Searching crystals of four elements for a chosen minimum direct gap

Using LDA in VASP, we calculate the minimum direct gap of 13 crystals of four elements one at a time until one reaches 3.0 eV, within 0.1 eV. Structural relaxation had been carried out beforehand with PBE, and these structures were used without change.

We start from the mean atomic mass of the candidates, which is known and listed here.

```
candidate,mean atomic mass (u)
Sc2ZrHfO7 (Cmc2_1),43
Sr2TaInO6 (C2/m),57
SrLi2Ta2O7 (I4/mmm),48
Y3ZnTlP4 (P-43m),73
In4Te2SeS (Pm),103
ZnPbSeS (R3m),96
La3Sc2InN6 (P3m1),59
SnHClO (Pmm2),43
Ta2NbBiO10 (Amm2),59
SrCaTi2O6 (P4/mmm),32
Ca2ZrTiO6 (Pmm2),32
BaSrZr2O6 (Amm2),50
LaYSc2O6 (R32),41
```

For crystals of four elements, earlier results indicate that the minimum direct gap is mostly smaller where the mean atomic mass is higher. This relation helps in choosing which candidate to try.

The search starts with Y3ZnTlP4, whose minimum direct gap is found to be 1.7 eV. That falls short of the target, which points to a lower mean atomic mass. The next candidate is SrLi2Ta2O7 (48 u), and it yields 2.5 eV. Since the value is too low, we move to a crystal with a lower mean atomic mass, namely LaYSc2O6 at 41 u. Its result is 3.8 eV. This is too high, so a crystal with a higher mean atomic mass is chosen next: Sc2ZrHfO7, with a mean atomic mass of 43 u. It gives 3.0 eV. This crystal is therefore the one being looked for, and the search stops.